# Screening crystals that contain aluminium by volume per atom

The question was which of 8 crystals that contain aluminium has a volume per atom of 11.38 Å³, to within 0.50 Å³. I calculated the volume per atom for one candidate at a time with PBEsol in the unnamed plane-wave code.

For guidance, the table below gives the known mean atomic mass of each candidate.

```
candidate  structure  mean atomic mass (u)
Al2GaInN4      P-42m                  36.8
Al6WMo        P4/mmm                  55.2
NbAlWC         P-6m2                  78.9
Al4SbAs3        Amm2                  56.8
ZnAlInO4        Imma                  38.7
AlGa2As2P       Imm2                  57.9
Al3Sb2P         P3m1                  59.2
Ti3Al2WC2       P3m1                  50.7
```

Among crystals that contain aluminium, a higher mean atomic mass usually goes with a larger volume per atom, at least in earlier results. That steered which candidates I picked.

The search began with AlGa2As2P, giving 21.86 Å³. Being above the target, this pointed towards a lower mean atomic mass, so I took Al2GaInN4 next, with a mean atomic mass of 36.8 u, and got 11.83 Å³. So the answer is Al2GaInN4, at 11.83 Å³, found in two runs.